The question is which biaxial strain in the (0001) plane brings the density of BiSe (P-3m1) to 8.24 g/cm³ within 0.01 g/cm³. I calculate this with SevenNet-l3i5+D3(BJ) in SevenNet 0.13.0. Runs were possible only at -2.4, -1.6, -0.8 and 0 %, so the answer is limited to these settings.

The first run, at 0 %, gives 8.19 g/cm³. So far the result is too low, and stretching a crystal usually lowers its density. I therefore tried -0.8 % next and got 8.23 g/cm³. It meets the target of 8.24 g/cm³ within the tolerance, so I made no further runs.